Among 9 sheets that contain hydrogen, I look for one with an ionisation energy of 5.175 eV, within 0.100 eV, calculating one candidate at a time with LDA in SIESTA. The table below lists the band gap of each candidate from earlier calculations.

```
candidate          form  band gap (eV)
MgB2H8     single layer            5.3
Y2MgH8     single layer            2.5
ZnH2O2     single layer            2.7
MgH2O2     single layer            3.9
CaH2O2     single layer            4.2
LiHO           2 layers            4.4
Si3H       single layer            0.8
CdH2O2     single layer            2.4
MgAl2H8    single layer            4.3
```

The choice follows a trend from earlier results for sheets that contain hydrogen: a larger band gap mostly comes with a higher ionisation energy.

The first candidate is ZnH2O2, with an ionisation energy of 3.893 eV.

The result falls short, so a crystal with a larger band gap comes next. For CaH2O2 (4.2 eV) I get 4.952 eV.

A linear estimate places the target at a band gap near 4.5 eV. Among the remaining crystals, LiHO with 4.4 eV is closest. It gives 5.145 eV.

It falls within the tolerance, so this crystal is the one, found after three runs.